**The change in volume per atom of point defects in crystals that contain tellurium and the search for a match**

Among 9 point defects in crystals that contain tellurium, we seek one whose change in volume per atom is 0.81 %, within 0.20 %. Calculations with PBEsol in the unnamed code check the candidates one at a time.

The distance to the site's neighbours of every candidate is already known from earlier calculations. Here they are.

```
candidate	crystal structure	defect	mean distance to neighbours (Å)
HgTe	P3_221	8.33% Sb, +2.25% biaxial strain in the (0001) plane	2.711
Cd4HgTe5	I-4	In-doped, cell of 30 atoms	2.863
Cd3Hg3Te4Se2	Cm	Sb-doped, cell of 24 atoms	2.736
MnTe2	Pa-3	Bi-doped, cell of 24 atoms	2.840
CdAg2GeTe4	I-42m	Ga-doped, cell of 32 atoms	2.628
ZnTe	P6_422	8.33% Hg	2.812
ZnCu2GeTe4	I-4	25% Co, +0.8% biaxial strain in the (001) plane	2.463
Mn2CrTe3	C2/m	In-doped, cell of 24 atoms	2.981
In4CuAg3Te8	P-4	As-doped, cell of 32 atoms	2.523
```

A rule of thumb guides the next pick. In earlier results for point defects in crystals that contain tellurium, those with a larger distance to the site's neighbours mostly have a larger change in volume per atom. The search begins with HgTe with 8.33% Sb. The calculation gives -0.61 %. Too low. ZnTe with 8.33% Hg has a larger distance to the site's neighbours, namely 2.812 Å, so it comes next. It gives 1.73 %. A linear estimate points to a distance to the site's neighbours near 2.772 Å. The nearest remaining candidate is Sb-doped Cd3Hg3Te4Se2, with 2.736 Å. Its result is 1.15 %. The search ends here without a match. Going by the results so far and the rule behind the search, the wanted crystal should have a distance to the site's neighbours between 2.711 Å and 2.736 Å. None of the untried candidates falls in that range. The closest result came from Sb-doped Cd3Hg3Te4Se2, at 1.15 %.